Target: an elastic constant C44 of 66 GPa, within 4 GPa, among 13 crystals of space group P6/mmm. Calculations are PET-OMat-S in UPET 0.3.1, one candidate per run.

Listing the formation energy of each candidate, taken from calculations done before:

| candidate | formation energy (eV/atom) |
|---|---|
| LaRh5 | -0.3046 |
| ZrFe6Si6 | -0.4993 |
| YCo6Ge6 | -0.3445 |
| LaRu3Pb2 | 0.2227 |
| TiFe6Si6 | -0.4633 |
| Mg2ReB6 | -0.0779 |
| HfFe6Si6 | -0.4800 |
| LaCu2 | -0.2267 |
| LaOs3Pb2 | 0.5955 |
| HfMn6Ga6 | -0.2153 |
| MgGa6Co6 | -0.2013 |
| LaZn3C2 | 0.6529 |
| CaLi9Co2 | 0.2204 |

For crystals of space group P6/mmm, earlier results suggest that when the formation energy is higher, the elastic constant C44 is mostly lower. That guides my next pick.

Candidate 1 is LaRh5. Result: 60 GPa.

Too low. I moved to YCo6Ge6, whose formation energy is lower (-0.3445 eV/atom), and got 66 GPa.

This is within tolerance, so the search ends here after two runs.